Finding the strain along [001] under uniaxial stress that gives BaSrTi2O6 (P4/mmm) a target volume per atom

The search looks for the strain along [001] under uniaxial stress that brings the volume per atom of BaSrTi2O6 (P4/mmm) to 12.22 Å³ within 0.01 Å³, using PBEsol calculations in Quantum ESPRESSO. Calculations can be run at -1, -0.5, 0, +0.5 and +1 % and at no other settings.

Starting at 0 %, the result is 12.19 Å³. It is known that stretching a crystal usually gives it more volume. As the value so far is too low, +1 % is chosen next and yields 12.26 Å³. A straight line through the last two runs reaches the target at about +0.43 %. The nearest available setting, +0.5 %, gives 12.22 Å³. The target is met at +0.5 %, with 12.22 Å³.

The table below lists all runs described above, in the order in which they were made.

```json
[
  {"strain (%)": 0, "volume per atom (Å³)": 12.19},
  {"strain (%)": 1, "volume per atom (Å³)": 12.26},
  {"strain (%)": 0.5, "volume per atom (Å³)": 12.22}
]
```